The goal is a shear modulus of 38.8 GPa, within 2.0 GPa. There are 16 crystals that contain fluorine to choose from, and each is calculated with PET-MAD-S 1.6 in UPET only when needed. For each candidate, the volume per atom was obtained in earlier calculations. The values are collected here.

| candidate | volume per atom (Å³) |
|---|---|
| Cs2SBrF6 (Fm-3m) | 21.85 |
| CsTlBrF (P4mm) | 36.18 |
| Sr3PbF8 (Cmmm) | 16.49 |
| Na8Tl2Br2ClF7 (Pm) | 17.95 |
| BaMgCl2F2 (Cm) | 21.20 |
| Li2PbF6 (P321) | 11.85 |
| CsPbIF2 (Pmmm) | 31.31 |
| Na3LuF6 (P2_1/c) | 13.51 |
| Mo2P3F3 (Cmmm) | 20.33 |
| NaLi2F3 (P2/m) | 9.59 |
| Sb4As2PNF2 (Cm) | 22.97 |
| CsRbMg2F6 (P4/mmm) | 14.08 |
| SrZnF4 (Cmc2_1) | 13.67 |
| NbNF (Cmmm) | 12.61 |
| Ba2HI2F (P-4m2) | 29.05 |
| CuPbPF (P4/mmm) | 19.11 |

To pick the next candidate, we use a trend seen in earlier results for crystals that contain fluorine: a larger volume per atom mostly comes with a lower shear modulus. The search begins with Na8Tl2Br2ClF7, whose shear modulus is 15.3 GPa. Too low. A smaller volume per atom is needed, so NaLi2F3 (9.59 Å³) is next, giving 39.5 GPa. Here the search ends, since this is the crystal we wanted.